Se (P3_121): finding the biaxial strain in the (0001) plane that gives the wanted minimum direct gap

The task is to find the biaxial strain in the (0001) plane that brings the minimum direct gap of Se (P3_121) to 0.449 eV, within 0.010 eV. Calculations with PBE+D3(BJ) in the unnamed plane-wave code answer it. We restrict the search to -2.25, -1.5, -0.75 and 0 %, since the setup allows runs at these settings only.

The first result is 0.530 eV, at 0 %.

At the outermost setting the first run gives a value that is too high. The remaining candidates all lie on one side, and the next run, with -1.5 %, gives 0.375 eV.

By a linear estimate, the target lies at about -0.78 %. The run at -0.75 %, the nearest available setting, gives 0.453 eV.

This falls within the tolerance, which completes the search in three runs.